For K2CdSe2O6 (R-3m), we search for the biaxial strain in the (0001) plane that yields a birefringence of -0.2221, allowing a deviation of 0.0006. Each trial is a calculation with PBE in VASP. In answering it, we can draw only on calculations at -1, -0.5, 0, +0.5 and +1 %, the settings at which runs are possible.

Starting at 0 %, we obtain -0.2163.

The result is too high, but a single run leaves the direction open. A second calculation at +1 % gives -0.2224.

That is within the tolerance around the target of -0.2221, which brings the search to an end.